## Which of the cadmium-doped crystals has the maximum gap near the Fermi level we need

The question was which of these 11 cadmium-doped crystals reaches a maximum gap near the Fermi level of 0.761 eV, give or take 0.100 eV. I worked through them one by one with r2SCAN in VASP 6.6.1.

I already had the distance to the site's neighbours of every candidate from previous calculations, listed below.

```
candidate   crystal structure                      defect  mean distance to neighbours (Å)
MgGa2SnAs4              I-42m  Cd-doped, cell of 40 atoms                            2.635
Y3InN4                   R-3m  Cd-doped, cell of 32 atoms                            2.483
AlGaSbAs                 Pmm2  Cd-doped, cell of 32 atoms                            2.694
In2AsP                   P3m1  Cd-doped, cell of 36 atoms                            2.597
Na2SO4                   Fddd  Cd-doped, cell of 28 atoms                            2.609
ZnCu2GeTe4              I-42m  Cd-doped, cell of 32 atoms                            2.793
SrCO3                    R-3c  Cd-doped, cell of 40 atoms                            2.351
GaInAs2                 P-4m2  Cd-doped, cell of 32 atoms                            2.628
Ga6SbAs5                 P31m  Cd-doped, cell of 36 atoms                            2.603
NaCrSe2                  R-3m  Cd-doped, cell of 28 atoms                            2.904
Al5As4P                   R3m  Cd-doped, cell of 30 atoms                            2.605
```

From what we already know about cadmium-doped crystals, a smaller maximum gap near the Fermi level usually comes with a larger distance to the site's neighbours. That guided the next pick.

I started with Cd-doped SrCO3, whose maximum gap near the Fermi level came out at 4.712 eV. Too high. Next I took Cd-doped ZnCu2GeTe4, whose distance to the site's neighbours is larger (2.793 Å), and got 0.331 eV. A straight line through the last two results puts the target at a distance to the site's neighbours of about 2.750 Å. Of the crystals left, Cd-doped AlGaSbAs comes nearest (2.694 Å), and it gave 0.433 eV. That was too low. I tried Cd-doped MgGa2SnAs4 next, with a distance to the site's neighbours of 2.635 Å, which is smaller, and found 0.782 eV. So this is the crystal I was looking for, and I stopped after four runs.